The goal was to identify which of 10 crystals of space group Imm2 has a minimum direct gap of 2.374 eV to within 0.200 eV. For this purpose, the minimum direct gap was calculated with HSE06 in VASP 6.6.1, one candidate after another. All calculations were performed on structures that had previously been relaxed with PBEsol. For all candidates, the mean atomic mass is available in advance and is summarized below.

<table>
<tr><th>candidate</th><th>mean atomic mass (u)</th></tr>
<tr><td>Zn3Te2Se</td><td>88</td></tr>
<tr><td>In3SbP2</td><td>88</td></tr>
<tr><td>Al2GaAs3</td><td>58</td></tr>
<tr><td>LuScAl2O6</td><td>37</td></tr>
<tr><td>NaNO2</td><td>17</td></tr>
<tr><td>In2BSbAs2</td><td>85</td></tr>
<tr><td>BaSc2TiO6</td><td>37</td></tr>
<tr><td>SiGe9</td><td>68</td></tr>
<tr><td>Al3SbAsP</td><td>51</td></tr>
<tr><td>B3SbP2</td><td>36</td></tr>
</table>

Since earlier results for crystals of space group Imm2 show that a smaller minimum direct gap is mostly found where the mean atomic mass is higher, the search was directed accordingly.

For the first candidate, BaSc2TiO6, we obtain a minimum direct gap of 4.643 eV.

This is above the target, so we turned to a crystal with a higher mean atomic mass, namely SiGe9 (68 u), which gives 1.035 eV.

Going by a linear estimate through the last two results, the target lies at a mean atomic mass near 56 u. Among the remaining crystals, Al2GaAs3 is closest with 58 u, and it gives 2.265 eV.

The crystal thus meets the target of 2.374 eV within the tolerance and is the one the search was aimed at.